We look for the thickness of a film with (11-20) faces at which the surface energy of ZnCdO2 (P3m1) reaches 0.749 J/m² within 0.003 J/m², and answer this with PBEsol calculations in Quantum ESPRESSO 7.5. Only the settings 5.1, 6.8, 8.4 and 10.1 Å are open to calculation.

Our first run uses 5.1 Å and returns 0.814 J/m². A first result above the target at the outermost setting leaves only one direction open. The search therefore turns to 8.4 Å and finds 0.741 J/m². The runs at 5.1 Å and 8.4 Å enclose the target. A run at 6.8 Å, between them, yields 0.749 J/m². With this value inside the tolerance, no further run is needed.